**Finding a suitable maximum zone-centre phonon frequency without LO shift among crystals of space group P-6m2**

We ask which of 13 crystals of space group P-6m2 has a maximum zone-centre phonon frequency without LO shift of 212.7 cm⁻¹, within 10.0 cm⁻¹. The maximum zone-centre phonon frequency without LO shift is calculated with SevenNet-l3i5 in SevenNet 0.13.0, one candidate at a time. We start from the mean atomic mass of the candidates, which is known and listed here.

| candidate | mean atomic mass (u) |
|---|---|
| Ni5Pd | 66.65 |
| Sc4AlGeC2 | 37.93 |
| Zr6BiSb | 109.76 |
| Cu3Te2Se | 87.47 |
| Sr2NiCuSb2 | 90.17 |
| Ti6PdIr | 73.23 |
| MgCuO2 | 29.96 |
| NbCo6Mo | 67.81 |
| Na2LiBiO4 | 40.74 |
| Ni5CuRu | 65.44 |
| Ti6BiSb | 77.24 |
| Ni4GeSn | 71.02 |
| Hf6BiSb | 175.21 |

Within crystals of space group P-6m2, earlier results link a higher mean atomic mass to a lower maximum zone-centre phonon frequency without LO shift in most cases, which offers a guide for the search. The first candidate is Zr6BiSb, and its maximum zone-centre phonon frequency without LO shift comes out as 157.6 cm⁻¹. As the value is too low, the next candidate should have a lower mean atomic mass. For Sr2NiCuSb2, with 90.17 u, the calculation gives 168.4 cm⁻¹. That falls short of the target, which points to a lower mean atomic mass. The next candidate is Ti6BiSb (77.24 u), and it yields 226.8 cm⁻¹. Drawing a straight line through the two most recent results, the target corresponds to a mean atomic mass of roughly 80.36 u. Of the candidates left, Cu3Te2Se (87.47 u) is nearest, and its result is 218.5 cm⁻¹. The search thus ends with this crystal, which matches the target of 212.7 cm⁻¹ within the tolerance. In total it took four runs.